### Crystals that contain niobium screened for a target density of states near the Fermi level

Which of 9 crystals that contain niobium has a density of states near the Fermi level of 0.737 states/eV per atom, within 0.020 states/eV per atom? To answer this, the density of states near the Fermi level is calculated with PBEsol in the unnamed plane-wave code for one candidate after another.

From earlier calculations, the mean nearest-neighbour distance is already known for each candidate. The values are as follows.

```
candidate  structure  mean nearest-neighbour distance (Å)
Hf2NbAlN4      I-4m2                                2.104
TiNbGe          P3m1                                2.724
Nb2WCN2         Amm2                                2.188
Nb3P2C           R32                                2.414
Nb4Si2CN       P-3m1                                2.297
Nb4VC2N3       P-6m2                                2.181
NbW2CN2           C2                                2.183
Ti2Nb           Cmcm                                2.730
TaNbCN         P-6m2                                2.214
```

Since earlier results for crystals that contain niobium mostly pair a larger mean nearest-neighbour distance with a higher density of states near the Fermi level, the mean nearest-neighbour distance of each candidate serves as a guide to its density of states near the Fermi level.

1. A first calculation for Hf2NbAlN4 gives a density of states near the Fermi level of 0.223 states/eV per atom.
2. Since the value is too low, the next choice is Nb3P2C, with a larger mean nearest-neighbour distance of 2.414 Å. The result is 0.683 states/eV per atom.
3. The result is below the target. We therefore move to a crystal with a larger mean nearest-neighbour distance, namely TiNbGe (2.724 Å), which gives 0.771 states/eV per atom.

After three runs, the search ends without a match. The results so far, together with the rule that guided the search, place the wanted crystal at a mean nearest-neighbour distance between 2.414 Å and 2.724 Å. None of the remaining candidates falls in that range. The closest result was that of TiNbGe, at 0.771 states/eV per atom.